# A screen of crystals of space group P4/mmm that contain gold by elastic constant C33

We look for a crystal with an elastic constant C33 of 131.3 GPa, allowing 6.0 GPa, among 14 crystals of space group P4/mmm that contain gold. One candidate at a time is calculated with PET-OMat-S in UPET. Values of the formation energy for all candidates, known from earlier calculations, are given here.

<table>
<tr><th>candidate</th><th>formation energy (eV/atom)</th></tr>
<tr><td>Cs2InAuI6</td><td>−0.9314</td></tr>
<tr><td>AgAu2Sn</td><td>−0.0976</td></tr>
<tr><td>In4AuPd</td><td>−0.3443</td></tr>
<tr><td>Zn2AuRe</td><td>0.1016</td></tr>
<tr><td>Mn2AuSi</td><td>−0.1206</td></tr>
<tr><td>Rb2InAuI6</td><td>−0.8795</td></tr>
<tr><td>MnZn2Au</td><td>−0.0899</td></tr>
<tr><td>Li2TiAu</td><td>−0.0444</td></tr>
<tr><td>In4AgAu</td><td>−0.1503</td></tr>
<tr><td>K2InAuI6</td><td>−0.8428</td></tr>
<tr><td>TiAg2Au</td><td>0.0025</td></tr>
<tr><td>VZn2Au</td><td>−0.0700</td></tr>
<tr><td>Mn6AlAuC2</td><td>−0.1598</td></tr>
<tr><td>InAu2Pd</td><td>−0.2924</td></tr>
</table>

Earlier data on crystals of space group P4/mmm that contain gold show a tendency that helps here. Those with a higher formation energy mostly also have a higher elastic constant C33, and the next candidate is chosen accordingly.

We begin with In4AuPd. Its elastic constant C33 comes out as 84.7 GPa.

That is too low, so the next candidate has a higher formation energy: Mn2AuSi, with −0.1206 eV/atom. It gives 120.0 GPa.

Joining the last two results by a straight line, the target falls at a formation energy of roughly −0.0490 eV/atom. Among those left, Li2TiAu with −0.0444 eV/atom is nearest, and its result is 67.7 GPa.

The rule of thumb fails for Li2TiAu, whose result lies further from the target. Something besides the formation energy plays a part, and the search continues. Since the result lies below the target, we turn to a crystal with a higher formation energy. This is Zn2AuRe, at 0.1016 eV/atom, and it gives 187.0 GPa.

The last two points, on a straight line, reach the target at a formation energy near 0.0334 eV/atom. The nearest candidate still untried is TiAg2Au (0.0025 eV/atom), which gives 131.5 GPa.

This crystal meets the target of 131.3 GPa, and the search stops after five runs.